## The minimum direct gap of crystals that contain sulfur: a screening for a specified value

Calculations with LDA in VASP are used to find which of 17 crystals that contain sulfur has a minimum direct gap of 1.51 eV to within 0.10 eV, treating one candidate at a time. The underlying structures are those obtained from an earlier relaxation with PBEsol. The mean atomic mass is already known for each candidate and is listed in the following table.

```
candidate          mean atomic mass (u)
Na3AsS4 (I-43m)                   34.02
MgZnCd2S4 (Pm)                    55.34
WS3 (P4/ncc)                      70.00
Ir2SbAsS2 (P2_1)                 107.54
Pb2TeS (Pmmn)                    143.51
Hf2Pb3S7 (I4/mmm)                100.25
Pb5TeSe2S2 (I4mm)                138.57
Zn2SeS (P3m1)                     60.45
Ge3TeSeS (Cm)                     76.09
ZrHfS4 (I4_1/a)                   66.33
Ba2Hf7S16 (R-3)                   81.48
BaSnS3 (P6_3/mmc)                 70.44
Pb6TeSe2S3 (C2/m)                135.41
GeSO3 (P2_1/m)                    30.54
PtSnS4 (Imma)                     73.67
Na2SO4 (Fddd)                     20.29
ZnS (NiAs type)                   48.72
```

Among crystals that contain sulfur, earlier results indicate that a higher mean atomic mass mostly goes with a smaller minimum direct gap. The search uses this as a guide.

Beginning with Zn2SeS, the calculation yields a minimum direct gap of 1.37 eV. As the value is too low, a candidate with a lower mean atomic mass is selected, namely MgZnCd2S4, with 55.34 u. Its result is 1.54 eV. This crystal is therefore the one sought, and the search ends here.